### Finding the biaxial strain in the (110) plane that gives PbTiO3 (P4mm) a chosen minimum direct gap

For PbTiO3 (P4mm), the minimum direct gap depends on the biaxial strain in the (110) plane. The search seeks a minimum direct gap of 2.301 eV, within 0.010 eV. The calculations use GPAW with PBEsol. Runs can be made at -1.6, -0.8, 0, +0.8 and +1.6 % only.

The search starts at −1.6 %. This gives 2.060 eV.
A result that is too low at an extreme setting leaves settings on one side only. The search therefore continued with −0.8 %. This run gave 2.147 eV.
A straight line through the last two runs reaches the target at about +0.62 %. The nearest available setting is +0.8 %. It gives 2.270 eV.
The value moved toward the target but did not reach it. So +1.6 % is tried next. It gives 2.304 eV.
This is within the tolerance, and the search ended.
Between the runs, an interpolation puts exactly 2.301 eV at about +1.529 %.